Target: a minimum direct gap of 2.379 eV for Ba2SrTi3O9 (P4mm), within 0.008 eV. Variable: biaxial strain in the (100) plane. Method: optB88-vdW in SIESTA 5.4.2. Structural relaxation was done in advance, with PBEsol. The available settings are restricted to -1.5, 0, +1.5 and +3 %.

The first run, at 0 %, gives 2.290 eV.

The value is too low. With a single run the direction is unknown, so a second run follows at +1.5 %, giving 2.357 eV.

The value approached the target but did not reach it. The next setting, +3 %, lies further on and gives 2.395 eV.

Final state of the search: no setting within the tolerance. The results for the neighbouring settings +1.5 % and +3 % enclose 2.379 eV. Of the two, +3 % comes closest, at 2.395 eV. The straight-line estimate for reaching the target is about +2.4 %.